Finding the strain along [111] under uniaxial stress that gives PbO2 (Pa-3) a target density

At what strain along [111] under uniaxial stress does PbO2 (Pa-3) reach a density of 9.718 g/cm³, within 0.006 g/cm³? I worked it out with SevenNet-0 calculations in SevenNet 0.13.0. The only settings I can do runs at are 0, +1, +2 and +3 %.

My first run was at +3 %, which gives 9.641 g/cm³. The result so far is too low, and stretching a crystal usually lowers its density. That points to +2 %, and the run there gave 9.682 g/cm³.

Fitting a straight line to the last two points puts the target near +1.1 %, so I ran the closest available setting, +1 %, and got 9.722 g/cm³. That falls inside the tolerance, and the search took three runs in total.